**Finding the biaxial strain in the (0001) plane that gives ZrHfN2 (P-6m2) a target volume per atom**

We want to find the biaxial strain in the (0001) plane that brings the volume per atom of ZrHfN2 (P-6m2) to 12.05 Å³, give or take 0.02 Å³, using PBE in VASP 6.6.1. Runs can be done at 0, +0.8, +1.6 and +2.4 %, but not at any setting in between or beyond.

At 0 %, the first result is 11.91 Å³. The current result is too low. Given that stretching a crystal usually gives it more volume, the setting +0.8 % is the sensible next step, and it yields 12.06 Å³. That is close enough to the target of 12.05 Å³, so the search ends after two runs. Between the runs, an interpolated estimate for exactly 12.05 Å³ is about +0.747 %.